Among 10 crystals of space group Cm, one is sought whose estimated Vickers hardness equals 4.74 GPa within 0.40 GPa. The candidates are calculated one after the other with MACE-MPA-0 in MACE.

The mean nearest-neighbour distance of each candidate is known from earlier calculations and is listed below.

```json
[
  {"candidate": "GaIn4Sb4As", "mean nearest-neighbour distance (Å)": 2.73},
  {"candidate": "Ga3InP4", "mean nearest-neighbour distance (Å)": 2.41},
  {"candidate": "AlGa4InN6", "mean nearest-neighbour distance (Å)": 1.95},
  {"candidate": "Al3In2As3P2", "mean nearest-neighbour distance (Å)": 2.44},
  {"candidate": "AlIn5As2P4", "mean nearest-neighbour distance (Å)": 2.51},
  {"candidate": "B4PN3", "mean nearest-neighbour distance (Å)": 1.63},
  {"candidate": "Al3GaIn2N6", "mean nearest-neighbour distance (Å)": 1.95},
  {"candidate": "Al5SbAs4", "mean nearest-neighbour distance (Å)": 2.49},
  {"candidate": "GaIn5As6", "mean nearest-neighbour distance (Å)": 2.61},
  {"candidate": "B6Sb5As", "mean nearest-neighbour distance (Å)": 2.23}
]
```

The choice is guided by earlier results for crystals of space group Cm: where the mean nearest-neighbour distance is larger, the estimated Vickers hardness mostly takes a smaller value. The first crystal calculated is Ga3InP4, with a result of 5.83 GPa. The value is too high. Taking Al5SbAs4 next, whose mean nearest-neighbour distance is 2.49 Å and thus larger, gives 4.84 GPa. The search is thus complete: this crystal meets the requirement within the tolerance.